For YPtSb (half-Heusler), we look for the biaxial strain in the (001) plane that gives a mean nearest-neighbour distance of 2.865 Å within 0.002 Å, using PBE calculations in CP2K 2026.2. The setup permits runs at -2, -1, 0, +1 and +2 %. No intermediate or further settings enter the calculation.

We start at 0 % and obtain 2.875 Å. So far the value is too high. We know that stretching a crystal usually moves its atoms apart. The next run therefore uses -1 % and returns 2.864 Å.

The result meets the target of 2.865 Å within the tolerance, so the search stops here. The runs bracket 2.865 Å, and interpolation places it at approximately -0.91 %.